Which of 9 crystals that contain tellurium has a minimum direct gap of 1.528 eV, within 0.070 eV? We calculate the minimum direct gap for one candidate at a time with PW91 in FLEUR. We took the crystal structures as relaxed beforehand with PBE. The mean atomic mass of each candidate is already known and is listed below.

| candidate | structure | mean atomic mass (u) |
|---|---|---|
| MgCdTe2 | R3m | 97.98 |
| AlAgTe2 | I-42d | 97.51 |
| Ca2TeSe | R-3m | 71.68 |
| ScBiTeO2 | I4mm | 82.71 |
| Pb2TeS | Pm | 143.51 |
| SrLi4Te2Br2 | P4/mmm | 58.93 |
| Pb2TeSe | R-3m | 155.24 |
| SrTe | rock salt | 107.61 |
| Mg3Cd5Te8 | Amm2 | 103.49 |

For crystals that contain tellurium, earlier results suggest that the minimum direct gap is mostly smaller where the mean atomic mass is higher. We let this guide the search.

We start with Ca2TeSe, which gives 2.455 eV.

The value is too high. Mg3Cd5Te8 has a higher mean atomic mass, namely 103.49 u, so it comes next, giving 1.119 eV.

Drawing a straight line through the last two points, we expect the target at a mean atomic mass of roughly 93.75 u. AlAgTe2, with 97.51 u, is nearest among those left. Its result is 1.010 eV.

AlAgTe2 takes us further from the target, which the rule of thumb does not predict. The mean atomic mass alone does not decide the outcome, so the search goes on. To bring the result up, we choose ScBiTeO2, whose mean atomic mass is lower at 82.71 u. The calculation gives 1.484 eV.

This crystal meets the target of 1.528 eV within the tolerance, which ends the search after four runs.